### Target density for GaIn2As2P (Immm): a search over the pressure

To find the pressure for which the density of GaIn2As2P (Immm) is 6.24 g/cm³ (within 0.02 g/cm³), I ran a series of PET-OMat-S calculations in UPET. Only 0, 1, 2 and 4 GPa can be used as settings.

Starting at 0 GPa, I obtain 6.15 g/cm³. At this point the result was too low. It is known that pressure raises the density, so the next run used 1 GPa and gave 6.25 g/cm³.

This is within the tolerance of the target, so I stopped the search here. By interpolation between the runs, the value of exactly 6.24 g/cm³ corresponds to roughly 0.90 GPa.